**Finding a crystal with a given formation energy among crystals that contain tungsten**

Among 8 crystals that contain tungsten, the task is to identify a crystal whose formation energy equals -1.053 eV/atom within 0.020 eV/atom. Each candidate in turn is calculated with PBE+D3(BJ) in VASP 6.6.1. The following table collects the volume per atom of every candidate, taken from earlier calculations.

```
candidate           volume per atom (Å³)
TiW2MoTe3Se4S (Pm)                21.395
TaWTe2S2 (P3m1)                   21.270
TaWS4 (Cm)                        17.898
W4As3Te2Br3 (Pm)                  21.832
Nb2VWS8 (P3m1)                    17.881
TiW3Te2Se6 (Pmm2)                 21.270
ZrNb2WSe8 (Imm2)                  21.542
VWMo2TeO7 (Cm)                    13.150
```

The choice was guided by a trend seen in earlier results for crystals that contain tungsten, namely that a larger volume per atom mostly comes with a higher formation energy. Starting with TaWTe2S2, the calculated formation energy is -0.574 eV/atom. This is too high, so a crystal with a smaller volume per atom is tried next: Nb2VWS8, whose volume per atom is 17.881 Å³. It gives -1.049 eV/atom. Since this lies within the tolerance, the crystal in question is the one sought, and the search stops after two runs.